## Worked exercise: setting the ionisation energy of BN (Fmm2) through the number of layers

We wanted to find the number of layers at which the ionisation energy of BN (Fmm2) came to 5.690 eV, within 0.006 eV, and answered this with PBE calculations in GPAW. The calculations started from structures that had been relaxed with rev-vdW-DF2. Calculations were limited to the settings 1, 2, 3 and 4 layers.

At 3 layers, the first calculation gave 5.715 eV. Too high, but one run alone did not reveal which way to move. A run at 1 layer followed and gave 5.821 eV. The last step went the wrong way, so the next run was made on the other side, at 4 layers. It gave 5.694 eV. This was within the tolerance of the target, and the search ended after three runs.

Each of the runs above appears in the table below, listed in the order of calculation.

```
layers,ionisation energy (eV)
3,5.715
1,5.821
4,5.694
```